# Finding the pressure that gives Sc4AlN5 (I4/mmm) a chosen minimum direct gap

The goal here is to find the pressure at which Sc4AlN5 (I4/mmm) has a minimum direct gap of 1.086 eV, within 0.005 eV. We answer this with HSE06, using the unnamed code. For the structure relaxation, PBE was used, which is not the method behind the values shown here. The runs can only be made at the following settings: 0, 2.5, 5, 7.5 and 10 GPa.

The first run, at 0 GPa, gives 1.107 eV.

The first run used a setting at one end of the range, and its value came out too high. Only settings on one side remain, so the next run uses 5 GPa. It gives 1.059 eV.

A straight line through the last two runs reaches the target at about 2.2 GPa. The nearest available setting is 2.5 GPa, which gives 1.083 eV.

This meets the tolerance, and the search finishes.